The goal here is to find, among 11 crystals of space group Pnma, one with a formation energy of −0.7858 eV/atom, within 0.1000 eV/atom. Candidates were calculated one after another with SevenNet-0 in SevenNet 0.13.0. The mean atomic mass of every candidate is already known and is listed below.

| candidate | mean atomic mass (u) |
|---|---|
| AlHO2 | 15.00 |
| HfSi | 103.29 |
| NiGe | 65.66 |
| YNi | 73.80 |
| SrF2 | 41.87 |
| VS | 41.50 |
| SrCO3 | 29.53 |
| SrNbO3 | 45.70 |
| LaScO3 | 46.37 |
| Cs2PO3F | 51.97 |
| PdGe | 89.53 |

For crystals of space group Pnma, previous calculations suggest a simple rule: where the mean atomic mass is higher, the formation energy is mostly higher. The next candidate is picked accordingly.

1. The search begins with AlHO2, which gives −2.3468 eV/atom.
2. That is too low, so a crystal with a higher mean atomic mass comes next: LaScO3, with a mean atomic mass of 46.37 u. It gives −3.5817 eV/atom.
3. With LaScO3 the value went the wrong way, contrary to the rule of thumb. Clearly the mean atomic mass does not decide everything, and the search goes on. Since the value is too low, the next candidate should have a higher mean atomic mass. That is HfSi, at 103.29 u, and it yields −0.8463 eV/atom.

This crystal is the one we were looking for, so the search stops here.